Search of crystals that contain zinc for a set value of formation energy

Among 9 crystals that contain zinc, one with a formation energy of -1.272 eV/atom is wanted, to within 0.040 eV/atom. The formation energy is obtained for each candidate in turn with SevenNet-0, using SevenNet.

Each candidate is listed below together with its mean atomic mass, which is already known.

| candidate | mean atomic mass (u) |
|---|---|
| Mg2Zn5O7 (Cm) | 35 |
| MgZnGeO3 (P3m1) | 35 |
| ZnCd2HgSe4 (P3m1) | 101 |
| LaZnNiSi (Cmmm) | 73 |
| ZnCdTe2 (R-3m) | 108 |
| MgZn2Cd2O5 (Cm) | 46 |
| Zn3Cd2O5 (R3m) | 50 |
| Zn3HgS4 (P3m1) | 66 |
| Mg2ZnCd3S6 (P2/m) | 54 |

Among crystals that contain zinc, a higher mean atomic mass has mostly gone with a higher formation energy in earlier results, and the choice of candidates is guided by this. Beginning with ZnCd2HgSe4, the result is -0.529 eV/atom. This is too high, so the next candidate has a lower mean atomic mass: Zn3HgS4, with 66 u. It gives -0.611 eV/atom. The value is too high. A crystal with a lower mean atomic mass is taken next, Mg2Zn5O7 (35 u), and gives -1.805 eV/atom. Joining the last two results by a straight line gives a mean atomic mass of about 49 u for the target. Zn3Cd2O5, with 50 u, is the closest of those remaining and gives -1.250 eV/atom. The search therefore ends here, after four runs, with this crystal as the answer.